One at a time, 13 films with (110) faces are calculated with LDA in GPAW until one shows an ionisation energy of 5.85 eV, within 0.10 eV. Listed below is the band gap of each candidate, taken from earlier calculations.

| candidate | crystal structure | film | band gap (eV) |
|---|---|---|---|
| CaF2(110) | fluorite | 20.7 Å | 5.944 |
| SiGe(110) | zinc blende | 7.8 Å, H-capped | 1.125 |
| InSb(110) | zinc blende | 9.1 Å | 0.683 |
| InCuTe2(110) | I-42d | 6.5 Å | 0.164 |
| CdTe(110) | zinc blende | 6.8 Å | 1.435 |
| BaS(110) | rock salt | 17.8 Å | 1.512 |
| ZnTe(110) | zinc blende | 4.2 Å | 2.281 |
| Sc2InN3(110) | I4/mmm | 4.5 Å | 1.091 |
| SiC(110) | zinc blende | 6.1 Å, H-capped | 2.367 |
| ZrSiO4(110) | I4_1/amd | 7.0 Å | 4.298 |
| In3AsP2(110) | – | 12 Å, As at the surface | 0.904 |
| AlAs(110) | zinc blende | 4.0 Å | 1.865 |
| ZnGeAs2(110) | I-42d | 7.9 Å | 0.303 |

The choice is guided by earlier results for films with (110) faces: in these, a larger band gap mostly comes with a higher ionisation energy. For ZrSiO4(110), the first candidate, the result is 8.07 eV. With the result above the target, In3AsP2(110) is chosen for its smaller band gap of 0.904 eV. It gives 5.11 eV. Linear estimation from the last two results suggests a band gap of about 1.752 eV. Nearest among those left is AlAs(110), with 1.865 eV, which gives 5.84 eV. The crystal thus meets the target within the tolerance, and the search ended.